We look among 16 sheets that contain sulfur for one with an electron affinity of 5.908 eV, to within 0.080 eV. Each candidate is calculated separately with r2SCAN+D3(BJ) in GPAW 26.7.0. From earlier calculations, the band gap of each candidate is already known:

| candidate | form | band gap (eV) |
|---|---|---|
| HfS2 | single layer | 1.7 |
| SrBiS2F | 2 layers | 0.9 |
| ZrSnS4 | 3 layers | 0.5 |
| ZrHfTiS6 | 2 layers | 1.0 |
| WMo3S8 | single layer | 1.8 |
| Mo2TeSe2S | 2 layers | 1.3 |
| Ga3In3Se4S2 | 2 layers | 1.7 |
| Zr3Se2S4 | single layer | 1.3 |
| GaInS3 | 2 layers | 2.5 |
| Nb2S5 | 2 layers | 1.0 |
| HfS3 | 3 layers | 1.4 |
| TiZnAs2S8 | 2 layers | 0.6 |
| Hf4TiSnS12 | 2 layers | 0.8 |
| PtSnSe2S2 | 3 layers | 1.2 |
| ZnPS3 | 2 layers | 2.6 |
| HfSnS4 | single layer | 0.7 |

Earlier results for sheets that contain sulfur show that those with a larger band gap mostly have a smaller electron affinity. We use this to guide the choice of the next candidate. The calculation for HfS2, our first candidate, returns 5.069 eV. The result falls short, so we pick ZrHfTiS6, with a smaller band gap of 1.0 eV. Its result is 5.545 eV. The last two results, joined by a straight line, indicate a band gap of about 0.5 eV. The next candidate is therefore ZrSnS4, whose band gap of 0.5 eV is closest, and the calculation gives 6.376 eV. A straight line through the last two results suggests a band gap near 0.8 eV. Hf4TiSnS12, at 0.8 eV, is the nearest remaining candidate and yields 5.897 eV. That meets the requirement, and this crystal is the one the search was after. The search took four runs.